Finding a target maximum zone-centre phonon frequency without LO shift among crystals of space group P2

Among 12 crystals of space group P2, which one has a maximum zone-centre phonon frequency without LO shift of 713.5 cm⁻¹, within 40.0 cm⁻¹? I find out with SevenNet-0 calculations in SevenNet, one crystal at a time. Earlier calculations give the bulk modulus for each candidate, as listed here.

```
candidate   bulk modulus (GPa)
ScCuW2O8                124.07
CdCuW2O8                 80.13
SiSn2PbO8               177.31
GeCO4                    75.80
HfTiMo2Si8              176.41
Hf2TiSnO8               180.63
WMoSi4                  205.21
Na6BiSbO8                63.34
SnCO4                    70.36
SiCO4                    90.40
SiGeSn2O8               205.38
Sc2TaNbO8               165.04
```

Earlier results for crystals of space group P2 show that those with a higher bulk modulus mostly have a lower maximum zone-centre phonon frequency without LO shift. I use this to choose the next candidate.

My first calculation is for GeCO4, which gives 1158.3 cm⁻¹.

This is too high, so I take a crystal with a higher bulk modulus next: Sc2TaNbO8, whose bulk modulus is 165.04 GPa. It gives 781.6 cm⁻¹.

By a straight line through the two latest results, the target should lie at a bulk modulus near 181.17 GPa. The remaining crystal closest to this is Hf2TiSnO8 (180.63 GPa). Its result is 739.6 cm⁻¹.

So this crystal is the one I wanted, and I stop here.